Question: which of the 15 crystals that contain aluminium reaches a transverse speed of sound of 2.40 km/s, within 0.10 km/s? It is answered by calculating one candidate at a time with PET-OMat-S in UPET.

The mean atomic mass of each candidate is already known:

```
candidate            mean atomic mass (u)
Al3GaSbAs3 (Amm2)                    62.1
Sc4AlN5 (R-3m)                       27.7
AlNi2Sb (Pmm2)                       66.5
YAl2InN4 (P-42m)                     39.2
Al2GaIn2N5 (Imm2)                    42.3
Al2NiRu (Heusler)                    53.4
AlAgS2 (P3m1)                        49.7
CaLiAlAs2 (Pmmm)                     44.8
Al2In4Sb3As3 (P3m1)                  91.9
AlIn4N5 (C2/m)                       55.6
BaAl2 (cubic Laves)                  63.8
Mg2AlCuS4 (I-42m)                    33.4
Al3NiCuRu (P3m1)                     50.7
GaAlN2 (P3m1)                        31.2
AlGa2As2P (I-4m2)                    57.9
```

Earlier results for crystals that contain aluminium show that those with a higher mean atomic mass mostly have a lower transverse speed of sound. This guides the choice of the next candidate. For AlGa2As2P, the first candidate, the calculation gives 3.12 km/s. Since the value is too high, the search moves to a higher mean atomic mass. The choice is AlNi2Sb (66.5 u), which gives 2.03 km/s. From the last two results, a linear estimate points to a mean atomic mass of about 63.6 u. Of the remaining crystals, BaAl2, at 63.8 u, is nearest. It gives 3.05 km/s. Result: no crystal found. From the results so far and the rule that guided the search, the wanted crystal should have a mean atomic mass between 63.8 u and 66.5 u, yet none of the untried candidates falls in that range. The closest result was that of AlNi2Sb, with 2.03 km/s.